**Finding the number of layers that gives Al2SeS (R3m) a desired minimum direct gap**

For Al2SeS (R3m), we searched for the number of layers that brings the minimum direct gap to 2.37 eV, allowing a deviation of 0.02 eV, using PBE+D3 as implemented in CP2K 2026.2. We used structures that had previously been relaxed with PBE+D3(BJ). Runs are available at 1, 2, 3 and 4 layers and at no other settings.

A first run at 4 layers returns 2.27 eV. Because the first run was already at a limit of the range and came out too low, the remaining choices all fall on one side. 2 layers was next in line and produced 2.51 eV. The runs at 2 layers and 4 layers bracket the target. At 3 layers, in between them, we obtain 2.38 eV. This is close enough to 2.37 eV to satisfy the tolerance, and the search stops at this point.